This section determines the pressure for which Cd3Te2Se (P3m1) attains a volume per atom of 28.4 Å³, to within 0.1 Å³, using PBEsol+D3(BJ) calculations in GPAW. Runs can be carried out only at 0, 1.5, 3, 4.5 and 6 GPa, so the answer has to be found among these settings.

The first calculation, at 0 GPa, gives 30.7 Å³.

So far the value is too high. Since pressure lowers the volume per atom, the next setting should lie on the side that corrects this, and 1.5 GPa was chosen. It gave 29.9 Å³.

The last two runs define a straight line that crosses the target at about 4.3 GPa. Of the available settings, 4.5 GPa is closest, and it yields 28.5 Å³.

This is within the tolerance, and the search ends here after three runs.